At what pressure does CdRh2Sn (Heusler) have a density of 11.54 g/cm³, within 0.02 g/cm³? Calculations with PBEsol in GPAW 26.7.0 answer this. The data cover the settings 0, 2.5, 5 and 7.5 GPa and no others.

The first run, at 0 GPa, gives 11.25 g/cm³. It is known that pressure raises the density. With the current value too low, the next run uses 2.5 GPa and yields 11.40 g/cm³.

Drawing a straight line through the two latest results puts the target near 4.8 GPa. At 5 GPa, the nearest setting, the result is 11.55 g/cm³. The search is complete after three runs, since the result lies within the tolerance.